### The band gap across crystals that contain magnesium and the search for a desired value

To identify, among 13 crystals that contain magnesium, a crystal with a band gap of 3.501 eV to within 0.200 eV, SCAN calculations in VASP are carried out for one candidate after another.

For each candidate the mean nearest-neighbour distance has been computed before, and the results are set out here.

| candidate | structure | mean nearest-neighbour distance (Å) |
|---|---|---|
| MgSiN2 | R3m | 1.78 |
| MgCd2Se3 | P3m1 | 2.61 |
| Mg2SnPBr3 | P4/mmm | 2.80 |
| Mg2CdAg | Heusler | 2.90 |
| MgCd2S3 | Imm2 | 2.47 |
| KMgF3 | cubic perovskite | 2.14 |
| LiMgAuSn | F-43m | 2.83 |
| Mg3HgO4 | Cmmm | 2.13 |
| La2MgTl | Heusler | 3.42 |
| Mg4TiSiO8 | F-43m | 1.83 |
| Mg2BeCd2HgS6 | Pm | 2.35 |
| Sr2Li2Mg2O5 | P-3m1 | 2.20 |
| MgZrTiO5 | Amm2 | 1.96 |

The choice is guided by earlier results for crystals that contain magnesium, in which the band gap is mostly smaller where the mean nearest-neighbour distance is larger.

1. The first candidate is LiMgAuSn, whose band gap comes out at 0.000 eV.
2. The value lies below the target, and KMgF3, whose mean nearest-neighbour distance of 2.14 Å is smaller, is tried next. The result is 8.356 eV.
3. This is too high, so a crystal with a larger mean nearest-neighbour distance is taken next: Mg2SnPBr3, whose mean nearest-neighbour distance is 2.80 Å. It gives 0.000 eV.
4. On a linear estimate from the last two results, the target corresponds to a mean nearest-neighbour distance of roughly 2.52 Å. The closest remaining candidate is MgCd2S3, at 2.47 Å, which yields 2.196 eV.
5. Joining the last two results by a straight line suggests a mean nearest-neighbour distance near 2.27 Å. Among those left, Sr2Li2Mg2O5 (2.20 Å) is the nearest and gives 3.595 eV.

This is the crystal that was sought, and the search ends after five runs.